For AlSb (wurtzite), a minimum direct gap of 0.308 eV is targeted, with a tolerance of 0.030 eV. The biaxial strain in the (0001) plane is varied, and each setting is calculated with PBEsol+SOC in GPAW 26.7.0. Each crystal structure had first been relaxed using PBE. Each calculation must use one of the settings -2.4, -1.2, 0, +1.2 and +2.4 %. Settings outside this list are not available.

The search begins at 0 %, which gives 0.648 eV. The result lies above the target. To find the direction, a second run follows at +1.2 %, giving 0.488 eV. A linear estimate puts the target at roughly +2.5 %. The nearest setting, +2.4 %, gives 0.290 eV. This value is within the tolerance. The search ends after three runs.